## Adjusting the pressure to set the minimum direct gap of CF4 (C2/c)

For CF4 (C2/c), the aim was to find the pressure at which the minimum direct gap came to 12.137 eV, to within 0.020 eV. This was done by calculations with HSE06+D3, using VASP. No settings other than 0, 0.5, 1 and 1.5 GPa could be used for the runs.

The value obtained in the first run, at 0 GPa, was 11.857 eV. The opening run sat at the limit of the available settings and fell short of the target. With every remaining setting lying on one side, 0.5 GPa followed and gave 12.029 eV.

A straight line through the last two runs reached the target at about 0.81 GPa. The nearest available setting was 1 GPa, which gave 12.139 eV. The result was therefore close enough to the target of 12.137 eV, and no further runs were made.